# Searching crystals of space group I4/mmm for a given maximum zone-centre phonon frequency without LO shift

Using HISS calculations in the unnamed plane-wave code, one crystal at a time, we look among 9 crystals of space group I4/mmm for a maximum zone-centre phonon frequency without LO shift of 453.66 cm⁻¹, within 10.00 cm⁻¹.

From earlier calculations we have the mean nearest-neighbour distance for each candidate. These values are shown below.

| candidate | mean nearest-neighbour distance (Å) |
|---|---|
| Ti3C2N | 2.118 |
| Hf3C2N | 2.284 |
| MgZr3 | 3.139 |
| WSi2 | 2.569 |
| Zr3C2N | 2.309 |
| Sr2SiO4 | 2.016 |
| Ba2GeO4 | 2.134 |
| Cd2SiO4 | 1.911 |
| Bi2SeO2 | 2.490 |

Earlier results for crystals of space group I4/mmm show that mean nearest-neighbour distance and maximum zone-centre phonon frequency without LO shift mostly move in opposite directions, so that a larger mean nearest-neighbour distance tends to go with a smaller value of maximum zone-centre phonon frequency without LO shift. We use this to guide the choice among the candidates.

Beginning with Cd2SiO4, we find 808.43 cm⁻¹. We are above the target and therefore move to a larger mean nearest-neighbour distance. For WSi2, at 2.569 Å, we find 462.25 cm⁻¹. The result meets the condition, so this is the crystal sought, found after two runs.